### Matching a target volume per atom across crystals of two elements

Among 11 crystals of two elements, we look for a volume per atom of 12.7 Å³, within 0.6 Å³. One candidate at a time, r2SCAN calculations in VASP 6.6.1 give the volume per atom.

For each candidate we already know the mean atomic mass, as listed below.

```
candidate,structure,mean atomic mass (u)
CaO2,fluorite,24.03
TiSi,Cmcm,37.98
NbSi,Cmcm,60.50
Bi4Se3,R-3m,153.26
AlO,I4/mmm,21.49
YbSi,Cmcm,100.57
Li2Cd5,P4/mbm,82.28
SiSn,wurtzite,73.40
Y5Ge3,P6_3/mcm,82.80
Si5Ge,P3m1,35.51
GeC5,P3m1,22.11
```

The choice of candidates follows earlier results for crystals of two elements, in which those with a higher mean atomic mass mostly show a larger volume per atom.

For CaO2, the first candidate, we get 13.8 Å³.

We need a lower result, so we take AlO, with a lower mean atomic mass of 21.49 u. The calculation gives 12.7 Å³.

This crystal matches the target of 12.7 Å³, and the search ends.